Out of 9 crystals that contain zirconium, we want the one with a band gap of 0.886 eV, within 0.040 eV. Calculations use r2SCAN+D3(BJ) in VASP and treat one candidate at a time.

As a guide we use the mean atomic mass, known for all candidates and listed below.

```
candidate   structure  mean atomic mass (u)
ZrHfTe2Se2       P2/m                 113.8
ZrHf3Se3S5         Cm                  85.3
ZrSn3S8         P-3m1                  58.7
ZrHfSnSe6        P3m1                  95.8
ZrTe2            R-3m                 115.5
ZrHfSe3S           Cm                  89.8
ZrTiSe2S2          Cm                  60.2
ZrHf2S6         P-3m1                  71.2
ZrHfSe4          C2/m                  97.6
```

For crystals that contain zirconium, earlier results suggest a simple rule: a higher mean atomic mass usually means a smaller band gap. We let this rule steer the search.

1. Starting with ZrHfSnSe6, we find a band gap of 0.685 eV.
2. The result is below target, so ZrHf3Se3S5, with a lower mean atomic mass of 85.3 u, is next. It gives 0.897 eV.

The search ends here, since this is the crystal we wanted.